# Finding the pressure that gives ZrTaSiGe (Pmm2) a chosen volume per atom

The question is what pressure brings the volume per atom of ZrTaSiGe (Pmm2) to 16.196 Å³, give or take 0.080 Å³. It is settled by PET-OMAD-S calculations in UPET. No setting other than 0, 4, 8 and 16 GPa can be run.

At 0 GPa, the first calculation gives 17.138 Å³. 4 GPa is tried next because the value so far is too high and pressure lowers the volume per atom. The result is 16.567 Å³. Drawing a straight line through the last two results puts the target near 6.6 GPa. At 8 GPa, the nearest available, the value is 16.159 Å³. This is close enough, and the search ends.